Among 10 crystals that contain boron, one is sought whose band gap is 4.32 eV within 0.20 eV. Calculations with PBEsol in VASP are run on one candidate after another. The table below gives the mean atomic mass of each candidate, which is known beforehand.

| candidate | structure | mean atomic mass (u) |
|---|---|---|
| BH8C2N | P-1 | 5 |
| YB | rock salt | 50 |
| BBi | CsCl type | 110 |
| BP | Imm2 | 21 |
| BAsI6 | Cm | 106 |
| BN | R3m | 12 |
| NbB2 | P6/mmm | 38 |
| BP | wurtzite | 21 |
| LaB2Sb3 | P1 | 88 |
| YbB2 | P6/mmm | 65 |

For crystals that contain boron, the mean atomic mass and the band gap have mostly moved in opposite directions in earlier results. So we pick candidates with that in mind. The search opens with LaB2Sb3, whose band gap is 0.00 eV. That is below the target. A crystal with a lower mean atomic mass should help, so BH8C2N (5 u) is next, giving 5.15 eV. That is above the target. A crystal with a higher mean atomic mass should help, so BP (Imm2) (21 u) is next, giving 0.70 eV. By a linear estimate, the target needs a mean atomic mass of about 8 u. Among the remaining crystals, BN is closest at 12 u. Its result is 4.24 eV. This is the one. No further candidates are needed.